The goal is a strain normal to the plane of 1.278 % for Li4GeO4 (P-1), within 0.100 %. We vary the biaxial strain in the (001) plane and calculate with PET-OMat-S in UPET. Calculations are available only at -2, -1, +1 and +2 %.

A first run at +2 % yields -1.075 %. The value so far is too low. Since a crystal that is stretched in a plane usually gets thinner across it, the next run uses -1 %. It gives 0.615 %. Drawing a straight line through the last two results points to about -2.2 %. At the nearest setting, -2 %, the result is 1.237 %. The target is reached within the tolerance. In total, three runs were made.